Among 12 crystals that contain oxygen, I looked for a density of 7.924 g/cm³ to within 0.100 g/cm³, calculating one candidate at a time with PBE in VASP.

Here is the mean atomic mass of each candidate, known in advance:

<table>
<tr><th>candidate</th><th>structure</th><th>mean atomic mass (u)</th></tr>
<tr><td>NaLiIn2O2</td><td>P4/mmm</td><td>48.59</td></tr>
<tr><td>BaSrHfTaO6</td><td>F-43m</td><td>68.04</td></tr>
<tr><td>Nb2NO</td><td>R-3m</td><td>53.95</td></tr>
<tr><td>TiV3O8</td><td>Imm2</td><td>27.39</td></tr>
<tr><td>ZrHf2TiO8</td><td>I-42m</td><td>52.01</td></tr>
<tr><td>HfV3S4O4</td><td>Cmmm</td><td>43.63</td></tr>
<tr><td>SrCaV2O6</td><td>P4/mmm</td><td>32.56</td></tr>
<tr><td>KLiTaNbO6</td><td>C2</td><td>41.59</td></tr>
<tr><td>VO2</td><td>P4_2nm</td><td>27.65</td></tr>
<tr><td>LaLuNb2O8</td><td>C2</td><td>52.31</td></tr>
<tr><td>HfSi2O6</td><td>C2/c</td><td>36.74</td></tr>
<tr><td>LiTaO3</td><td>R3</td><td>47.18</td></tr>
</table>

Among crystals that contain oxygen, earlier results suggest that a higher mean atomic mass mostly goes with a higher density. That gave me a way to choose.

The search opens with TiV3O8, whose density turns out to be 4.465 g/cm³.

Since the value is too low, I chose Nb2NO, with a mean atomic mass of 53.95 u, which is higher. The result is 7.873 g/cm³.

This is the crystal I was looking for, and the search ends after two runs.